For HgCdSe2 (P-4m2), we seek the biaxial strain in the (001) plane giving an in-plane stress of -0.17 GPa, with a tolerance of 0.03 GPa, from PBE+D3(BJ) calculations carried out in VASP. Calculations are available only at -1, -0.5, +0.5 and +1 %.

The first run, at +1 %, gives 0.30 GPa.

It is known that more stretching needs more tensile stress. As the result was too high, the search moved to -0.5 % and obtained -0.17 GPa. The value of -0.17 GPa at -0.5 % meets the target. In total, two runs were needed.